For InBiBr6 (single layer), we look for the biaxial strain in its plane that brings the band gap to 4.774 eV, allowing a tolerance of 0.010 eV. Each run is a GLLB-SC calculation in GPAW. The crystal structures used here had been relaxed beforehand with PBEsol. We are restricted here to a fixed set of settings, namely 0, +1.2, +2.4 and +4.8 %.

We begin at +4.8 %, which gives 4.816 eV.

Too high at the first, end-of-range setting. That leaves settings on one side only. The next, +2.4 %, gives 4.801 eV.

Since the last step went the right way without going far enough, we take +1.2 %, further along. It yields 4.753 eV.

No available setting meets the target of 4.774 eV. It lies between the results for the neighbouring settings +1.2 % and +2.4 %, yet both miss it by more than the tolerance. The best we can offer is +1.2 %, which gives 4.753 eV, and a linear interpolation puts the target at roughly +1.7 %.